# Finding the strain along [0001] under uniaxial stress that gives Si2Ge3Sn (P3m1) a chosen volume per atom

At which strain along [0001] under uniaxial stress does the volume per atom of Si2Ge3Sn (P3m1) come to 24.06 Å³, within 0.01 Å³? Calculations with SevenNet-l3i5 in SevenNet answer this. Runs are available only at the following settings: -1, -0.5, 0, +0.5 and +1 %.

A first run at +1 % yields 24.28 Å³. At this point the value is too high. We know that stretching a crystal usually gives it more volume. Following that, the next choice is +0.5 %, and the result is 24.23 Å³.

Drawing a straight line through the last two results puts the target near −1.20 %. The closest setting on offer is −1 %, and it gives 24.07 Å³. That falls within the tolerance, which completes the search in three runs.

For reference, here are all the runs described above, in the order they were carried out.

| strain (%) | volume per atom (Å³) |
|---|---|
| 1 | 24.28 |
| 0.5 | 24.23 |
| −1 | 24.07 |